# Search among crystals that contain bismuth for a target Debye temperature

Calculations with PET-OMAD-S in UPET 0.3.1 are made for one candidate at a time to find which of 10 crystals that contain bismuth has a Debye temperature of 149.1 K to within 6.0 K.

The mean atomic mass is already known for all candidates and is listed as follows.

```
candidate     structure  mean atomic mass (u)
InAu2Bi3         P4/mmm                189.28
TaNb3BiAsP2          Pm                100.69
InPd2Bi          Pmn2_1                134.16
Ba4BiSb          P4/mmm                146.68
Li2Mg2BiAs        P-4m2                 57.73
Li3Bi          P6_3/mmc                 57.45
Al8Bi2Sb3As3       Fmm2                 76.49
Y2BiAs           P4/mmm                115.43
CdRuBiP             R3m                113.36
Ga3InBiSb2P          Cm                100.93
```

Earlier results for crystals that contain bismuth show that those with a higher mean atomic mass mostly have a lower Debye temperature. This guides the choice of candidates.

Starting with Li3Bi, the calculated Debye temperature is 243.9 K. Too high. Moving to a higher mean atomic mass, Ga3InBiSb2P (100.93 u) is calculated and yields 214.3 K. This is too high, so a crystal with a higher mean atomic mass is next: InPd2Bi, with 134.16 u. It gives 197.4 K. Above target. The next candidate, Ba4BiSb, has a higher mean atomic mass of 146.68 u and returns 147.4 K. That matches the target of 149.1 K, so this crystal is the one sought. The search is complete after four runs.